The question is which biaxial strain in the (001) plane gives ScAlGaInO6 (Cm) a band gap of 2.753 eV, within 0.020 eV. Runs at several settings with PBE in GPAW 26.7.0 answer it. All geometries had been relaxed with PBEsol prior to the calculations reported here. For reference, the available settings are -1.2, 0, +1.2 and +2.4 %, and no others.

Starting at 0 %, the calculation gives 2.933 eV. Since the result is too high and the direction is not yet known, the next run is at −1.2 %. It yields 3.035 eV.

The last two points define a straight line that meets the target at about +2.1 %. At +2.4 %, the closest available setting, the value is 2.537 eV. A linear estimate from the last two runs puts the target near +0.8 %. The closest setting that can be used is +1.2 %, and it gives 2.741 eV. This meets the target: at +1.2 %, the value is 2.741 eV, after four runs in all.